The task is to find which of 13 crystals that contain indium has a longitudinal speed of sound of 4.426 km/s, within 0.200 km/s. We calculate the longitudinal speed of sound one candidate at a time with PET-MAD-S 1.6+D3(BJ) in UPET 0.3.1.

Earlier calculations supply the mean nearest-neighbour distance for every candidate. The table collects these values.

| candidate | structure | mean nearest-neighbour distance (Å) |
|---|---|---|
| ScInN2 | I4_1/amd | 2.235 |
| Al2Ga3InN6 | P1 | 1.917 |
| AlInAsP | Pmm2 | 2.445 |
| Li2InBiS4 | C2/m | 2.632 |
| AlGaInAs3 | P3m1 | 2.471 |
| In4SeS3 | Pm | 2.539 |
| Sc2In2N3F3 | C2 | 2.082 |
| AlGaIn2P4 | Pmm2 | 2.412 |
| Y2Sc2GaInN6 | C2 | 2.187 |
| YGaIn2N4 | Cm | 2.060 |
| AlIn6As7 | R3m | 2.585 |
| GaInAs2 | R3m | 2.490 |
| In2Ag2Te3Se | C2 | 2.683 |

The choice draws on earlier results for crystals that contain indium: where the mean nearest-neighbour distance is larger, the longitudinal speed of sound is mostly lower.

The first calculation, for AlIn6As7, returns a longitudinal speed of sound of 4.172 km/s.

The value undershoots, so we select In4SeS3, whose mean nearest-neighbour distance of 2.539 Å is smaller. This gives 3.402 km/s.

The result for In4SeS3 moves away from the target, against the rule of thumb, so mean nearest-neighbour distance is not the only factor. The search continues. To raise the value, we pick a crystal with a smaller mean nearest-neighbour distance, AlGaIn2P4 at 2.412 Å. It gives 5.500 km/s.

Fitting a straight line to the last two points gives a mean nearest-neighbour distance of roughly 2.477 Å. Of the remaining crystals, AlGaInAs3 comes closest at 2.471 Å. It yields 4.703 km/s.

The straight line through the two latest results hits the target near a mean nearest-neighbour distance of 2.492 Å. GaInAs2, at 2.490 Å, is the nearest remaining choice and returns 4.309 km/s.

This crystal meets the target of 4.426 km/s, so the search ends after five runs.